# Target minimum direct gap: a search through crystals that contain silicon

The question was which of 12 crystals that contain silicon came to a minimum direct gap of 4.7 eV, within 0.2 eV. Candidates were calculated one after the other with SCAN in GPAW. Geometry: relaxed with r2SCAN prior to the calculations recorded here.

The table gives the known mean atomic mass of every candidate.

```
candidate           mean atomic mass (u)
Hf2SiSnO8 (Imm2)                      53
SiGe4Sn (P2_1)                        73
BaSiF6 (R-3m)                         35
HfSi3O8 (Fmm2)                        33
Hf2Si2SO7 (Cm)                        46
SiSn (P-6m2)                          73
HfSi2C3 (P3m1)                        45
Ti2SiSnO8 (Imm2)                      31
SiGe3 (R3m)                           61
ZrSiN2O (Cc)                          33
TaAlSiGeO8 (I-4m2)                    36
Si5Sn (I-4m2)                         43
```

Earlier results for crystals that contain silicon showed that those with a higher mean atomic mass mostly had a smaller minimum direct gap. This guided the choice of candidates. Started with BaSiF6, which gave 8.7 eV. To bring the value down toward the target, a higher mean atomic mass was tried: SiGe3, at 61 u, which gave 0.6 eV. From a straight line through the last two points, the target lay at a mean atomic mass of about 48 u. Hf2Si2SO7, at 46 u, was the closest match left, and it gave 4.2 eV. To bring the value up toward the target, a lower mean atomic mass was tried: Si5Sn, at 43 u, which gave 0.5 eV. For Si5Sn, the result moved away from the target, against the expected trend. The mean atomic mass alone did not settle it. The search was continued. Result too low. Moved to a lower mean atomic mass with TaAlSiGeO8 (36 u): 4.7 eV. The value fell within the tolerance, so the search ended with this crystal.